Among 10 crystals that contain tellurium, we look for an effective electron mass of 0.118 mₑ, allowing a tolerance of 0.004 mₑ. The effective electron mass is computed with mBJ in VASP, one candidate at a time. The calculations start from structures that had been relaxed with r2SCAN. For each candidate, the minimum direct gap from earlier calculations is given in the table below.

| candidate | structure | minimum direct gap (eV) |
|---|---|---|
| Zn4TeSe3 | P3m1 | 1.845 |
| Zn6Te5S | P31m | 2.244 |
| Mg2PbTe2Se | Imm2 | 2.281 |
| Cd2Hg2TeSeS2 | Amm2 | 0.601 |
| Zn3TeSe2 | P6_3mc | 1.860 |
| Mg5TeSe4 | I-4m2 | 3.256 |
| Zn6Te5O | P31m | 1.119 |
| Cd5TeSe4 | I-4m2 | 1.662 |
| Zn4Te2SeS | P3m1 | 1.773 |
| NaZn2AlTe4 | I-42m | 2.277 |

Earlier results for crystals that contain tellurium show that those with a larger minimum direct gap mostly have a larger effective electron mass. This tendency guides the choice among the candidates.

A first calculation for Zn6Te5O yields 0.185 mₑ.

Because this is too high, the search moves to Cd2Hg2TeSeS2, a crystal with a smaller minimum direct gap of 0.601 eV. Its result is 0.120 mₑ.

The search thus ends with this crystal, which meets the target within the tolerance.